This page tracks a search: what biaxial strain in the (10-10) plane brings the volume per atom of Zr (hcp) to 23.41 Å³, to within 0.07 Å³? The calculations use PBE in SIESTA 5.4.2. We pick the answer from -3, -1.5, 0, +1.5 and +3 %, because those are the only settings we can run.

Our first run uses -1.5 % and returns 23.13 Å³. The current value is too low. Physics tells us that stretching a crystal usually gives it more volume. On that basis we pick +1.5 % next and get 23.84 Å³. The linear estimate from the last two runs points to about -0.3 %, so we run the nearest setting, 0 %, and get 23.46 Å³. This meets the target of 23.41 Å³ within the tolerance, which ends the search after three runs.